### NbW2C2N (P3m1): finding the biaxial strain in the (0001) plane that gives a target mean nearest-neighbour distance

At which biaxial strain in the (0001) plane does the mean nearest-neighbour distance of NbW2C2N (P3m1) come to 2.227 Å, within 0.001 Å? This is determined here by calculations with PET-OMat-S, carried out in UPET 0.3.1. Runs can be performed at 0, +1, +2 and +3 %, and at no settings in between.

The search begins at 0 %, with a result of 2.198 Å. At this point the result is too low. It is known that stretching a crystal usually moves its atoms apart. This points the search toward +2 %, where the value is 2.217 Å. From the last two runs, a linear estimate puts the target at about +3.1 %. The closest setting available is +3 %, and there the result is 2.227 Å. This is within the tolerance of the target, so the search ends here.